Using vdW-DF-cx in SIESTA, I searched for the strain along [100] under uniaxial stress at which Cu3AuSn4 (P2/m) has a density of 8.88 g/cm³, within 0.01 g/cm³. My runs can be set up at -1.5, 0, +1.5 and +3 % and nowhere else.

My first run was at 0 %, and the result is 8.94 g/cm³. So far the value is too high. Since stretching a crystal usually lowers its density, I moved to +3 %, which gives 8.83 g/cm³.

Drawing a straight line through the last two points puts the target at about +1.6 %. At +1.5 %, the closest available setting, the result is 8.89 g/cm³. With this result the search is finished, after three runs in total.

The following table repeats each run described above, in the sequence in which it was made.

| strain (%) | density (g/cm³) |
|---|---|
| 0 | 8.94 |
| 3 | 8.83 |
| 1.5 | 8.89 |